# Selection of a crystal with a target maximum zone-centre phonon frequency without LO shift from crystals that contain selenium

Among 11 crystals that contain selenium, a crystal is sought whose maximum zone-centre phonon frequency without LO shift equals 346.76 cm⁻¹ to within 5.00 cm⁻¹. Candidates are calculated one after the other with PET-OMat-S+D3(BJ) in UPET 0.3.1.

The table below gives, for each candidate, the volume per atom from earlier calculations.

| candidate | volume per atom (Å³) |
|---|---|
| Zr2Hf3SeS9 (Cm) | 21.951 |
| TiSn3Se5S3 (Pm) | 23.523 |
| GeSeS (P3m1) | 21.192 |
| BaSe3 (Cmcm) | 33.039 |
| In4SeC2S (I-4) | 21.365 |
| Ga2SeS (P6_3mc) | 23.043 |
| ZrHfSnSe6 (P312) | 24.974 |
| Zn2SiGeSe6 (R3) | 21.671 |
| MoTeSe (P6_3mc) | 21.789 |
| BaSe3 (C2/m) | 28.845 |
| GaIn2Se3 (C2/m) | 25.478 |

Within crystals that contain selenium, earlier results show a lower maximum zone-centre phonon frequency without LO shift mostly accompanying a larger volume per atom, which guides the selection. For ZrHfSnSe6, the first candidate, the calculated maximum zone-centre phonon frequency without LO shift is 236.24 cm⁻¹. With the value too low, GeSeS is chosen next for its smaller volume per atom of 21.192 Å³. Its result is 347.36 cm⁻¹. This crystal is therefore the one sought, and the search ends.